Screening crystals of space group Cm by their effective electron mass

Our task is to find a crystal. It should have an effective electron mass of 0.335 mₑ, within 0.020 mₑ. The candidates are 11 crystals of space group Cm, and we calculate them one by one with r2SCAN in VASP.

Here is a table of the band gap for all candidates. The values come from earlier calculations.

| candidate | band gap (eV) |
|---|---|
| Sc3Al4GaN8 | 3.628 |
| AlGaIn2S5O | 1.037 |
| Cd4HgTe2Se3 | 0.552 |
| Al2In2BP5 | 1.038 |
| ZnInAgTe3 | 0.533 |
| AlGaIn4P6 | 1.433 |
| GeSnTeSe | 0.317 |
| Cd4Te3S | 0.819 |
| Hf2Sn2S5O3 | 0.826 |
| ZrHfGe2O8 | 4.251 |
| MgZrS3 | 0.741 |

Earlier results for crystals of space group Cm show a trend. Those with a larger band gap mostly have a larger effective electron mass. We use this to guide our choice.

1. The first candidate is ZrHfGe2O8. Its effective electron mass comes out as 0.533 mₑ.
2. This result is too high. So we pick a crystal with a smaller band gap. We choose Sc3Al4GaN8, whose band gap is 3.628 eV. It gives 0.352 mₑ.

Here we have found the crystal we were looking for. No more candidates need checking.